The task is to find which of 12 crystals of space group R-3 has a minimum direct gap of 2.1 eV, within 0.1 eV. We calculate the minimum direct gap for one candidate at a time with PBEsol in VASP 6.6.1. From earlier calculations we already know the formation energy of every candidate. The values are collected here:

```
candidate  formation energy (eV/atom)
MgZrB2O6                       −2.894
ZnSiO3                         −2.280
TiZnO3                         −2.490
ScAgGe2O6                      −1.856
LiBiF6                         −2.185
AgNbO3                         −1.942
CsAuC2N2                       −0.041
MgHfB2O6                       −2.940
La2TeO6                        −2.545
Sr2ScTaO6                      −3.316
Sr3TeO6                        −2.436
Mg3FeS8                        −0.826
```

We can use a trend from earlier results here. For crystals of space group R-3, those with a higher formation energy mostly have a smaller minimum direct gap.

1. The first candidate is AgNbO3, and its minimum direct gap comes out as 2.3 eV.
2. We are above the target. The next crystal, ScAgGe2O6, has a higher formation energy (−1.856 eV/atom) and gives 2.1 eV.

This crystal meets the target of 2.1 eV within the tolerance, so we stop after two runs.